Pressure required for a target static permittivity in K2BrCl (P4/mmm)

This section determines the pressure for which K2BrCl (P4/mmm) has a static permittivity of 5.02, with a tolerance of 0.09. The calculations were done with Quantum ESPRESSO at the PBE level. Permitted settings for the runs: 0, 1.5, 3 and 4.5 GPa.

The search starts at 0 GPa, with a result of 6.13. The first run used a setting at one end of the range, and its result was too high. Only settings on one side of it remain, so 3 GPa is run next. It gives 4.59. A straight line through the last two points meets the target at about 2.2 GPa, so the next run is at 1.5 GPa, the nearest available setting. It gives 5.05. This is within the tolerance, and the search ends.